**Finding a crystal with a wanted formation energy among crystals of three elements**

This search goes through 11 crystals of three elements to find one with a formation energy of −0.7456 eV/atom, within 0.0600 eV/atom. The formation energy is calculated with PBEsol in Quantum ESPRESSO, one candidate at a time.

The mean atomic mass of each candidate is already known, as listed in the table below.

```
candidate          mean atomic mass (u)
YHF2 (P4/mmm)                     31.98
Fe2Ni3Pt3 (P4mm)                 109.13
ZnBeTe2 (P3m1)                    82.40
FePO4 (Cmcm)                      25.14
Ta4BC (I422)                     124.44
NbVN2 (P321)                      42.97
In2CdSe4 (I-42m)                  93.99
Ag2GeO2 (C2/c)                    64.07
TiTeSe (P3m1)                     84.81
LiPt2Sn (Heusler)                128.95
Pd6Si2Ge (P-62c)                  85.26
```

Since earlier results for crystals of three elements show that a higher mean atomic mass mostly comes with a higher formation energy, the mean atomic mass gives us a hint about where to look.

To start, we calculate In2CdSe4 and obtain −0.5342 eV/atom. That is too high, so next is a crystal with a lower mean atomic mass: TiTeSe, at 84.81 u. It gives −0.9396 eV/atom. A straight line through the last two results puts the target at a mean atomic mass of about 89.20 u. Among the crystals left, Pd6Si2Ge comes nearest (85.26 u), and it gives −0.7071 eV/atom. That value is close enough to the target of −0.7456 eV/atom, and this crystal is the one the search was after. It took three runs.